The goal: among 15 crystals that contain copper, find a density of 4.96 g/cm³. Within 0.20 g/cm³ is fine. The density comes from PBE, run in VASP, candidate by candidate.

What we know going in is the mean atomic mass of every candidate:

| candidate | structure | mean atomic mass (u) |
|---|---|---|
| La2InCu2 | P4/mbm | 103.95 |
| CaZnCu4O6 | Pmm2 | 37.97 |
| Al2CuPt | P4/mmm | 78.15 |
| Al2CuAg | Cm | 56.34 |
| NbCuRhRu | P4mm | 90.11 |
| ZrTaCu2 | Pmma | 99.82 |
| Ti2AlCu | Pmmm | 46.57 |
| Cu2GeSbP | P4mm | 70.49 |
| LiCu2 | CdI2 type | 44.68 |
| Cu3AsSe2S2 | Cmm2 | 60.95 |
| Li3Cu3AsN | Pmmm | 37.55 |
| Mn2CoCuSn2 | P-6m2 | 78.30 |
| NbCuO3 | R-3 | 40.89 |
| CaCu5 | F-43m | 59.63 |
| Cu6TeC | P-6m2 | 65.11 |

For crystals that contain copper, a higher mean atomic mass mostly goes with a higher density. That is what earlier results show. So it guides our choice.

First candidate: Li3Cu3AsN. Result: 3.05 g/cm³. Below target. Next is Al2CuAg, whose mean atomic mass is higher, at 56.34 u. We get 6.08 g/cm³. Linear estimate: a mean atomic mass of about 49.39 u. Closest remaining: Ti2AlCu, at 46.57 u. Value: 5.06 g/cm³. That is within the tolerance of the target. So we have found it, after three runs.